Target: mean nearest-neighbour distance of 2.718 Å for TiTaW (Imma), within 0.002 Å. Setting to vary: strain along [001] under uniaxial stress. Calculations with PBEsol in the unnamed plane-wave code. The available settings are -3.6, -2.4, -1.2 and 0 %. Nothing in between can be run.

First run at 0 %: 2.737 Å.

-1.2 % is next, because stretching a crystal usually moves its atoms apart and the value so far is too high. It gives 2.731 Å.

From a straight line through the last two results: about -3.8 %. Nearest setting, -3.6 %, gives 2.703 Å.

By a straight line through the last two points, the target lies at about -2.3 %. The run at -2.4 %, the closest setting available, gives 2.719 Å.

This meets the target of 2.718 Å. Done after four runs.